At what biaxial strain in the (0001) plane does W4Se5S3 (P3m1) have a minimum direct gap of 1.40 eV, within 0.03 eV? PBE runs in GPAW 26.7.0 are used to find out. Geometries were taken from PBE+D3(BJ) relaxations done before these calculations. The available settings are -2, -1, 0, +1 and +2 %, and nothing in between can be run.

At 0 %, the first result is 1.26 eV. The value falls short of the target. To find the direction, a second run is made at +2 %. Result: 1.00 eV.

The last two results, joined by a straight line, point to about −1.1 %. At −1 %, the closest setting, the value is 1.41 eV. That is within the tolerance of the target, so the search ends.